# Which crystal to pick among crystals of two elements for a target elastic constant C12

We looked for a crystal among 8 crystals of two elements whose elastic constant C12 is 89.71 GPa, within 4.00 GPa, calculating one candidate at a time using PET-MAD-S 1.6+D3(BJ) in UPET 0.3.1.

The volume per atom of each candidate is known from earlier calculations and listed below.

\begin{tabular}{lrr}
\hline
candidate & structure & volume per atom (Å³) \\
\hline
Sb2Te3 & R-3m & 32.88 \\
ZnTe & R3m & 27.97 \\
PdO2 & CdI2 type & 11.12 \\
TaAs & I4\_1md & 17.02 \\
ZnO & zinc blende & 11.67 \\
GaP & wurtzite & 19.94 \\
BN & wurtzite & 5.85 \\
MgF2 & fluorite & 9.80 \\
\hline
\end{tabular}

Among crystals of two elements, a larger volume per atom has mostly gone with a lower elastic constant C12 in earlier results, and the search uses this.

The first candidate is GaP, whose elastic constant C12 comes out at 53.84 GPa.

Too low, so we looked for a smaller volume per atom. The choice is ZnO, whose volume per atom is 11.67 Å³, and the result is 138.80 GPa.

A straight-line estimate through the last two results lands at a volume per atom of about 16.45 Å³. Since TaAs, at 17.02 Å³, is closest among the rest, it was run next and gave 110.91 GPa.

The search ends without a crystal to report. Its rule and the results so far say the volume per atom should lie between 17.02 Å³ and 19.94 Å³, yet every candidate left untried falls outside that range. The nearest result was 110.91 GPa, for TaAs. The target had been 89.71 GPa, and three runs were made in total.